### Tuning the band gap of Mg2ZnCdO4 (P4mm) through the thickness of a film with (110) faces

At which thickness of a film with (110) faces does the band gap of Mg2ZnCdO4 (P4mm) reach 1.59 eV, within 0.02 eV? We answer this with calculations using PBEsol in SIESTA 5.4.2. The runs are limited to 4.4, 6.6, 8.8 and 11 Å.

We begin with 11 Å. This gives 1.12 eV.
The first run was made at an extreme setting. Its result was too low. That leaves only the settings on one side. The next choice is 6.6 Å, which gives 1.40 eV.
The step went in the right direction. It was not large enough. At 4.4 Å we get 1.59 eV.
The result agrees with 1.59 eV within the tolerance. The search ends after three runs.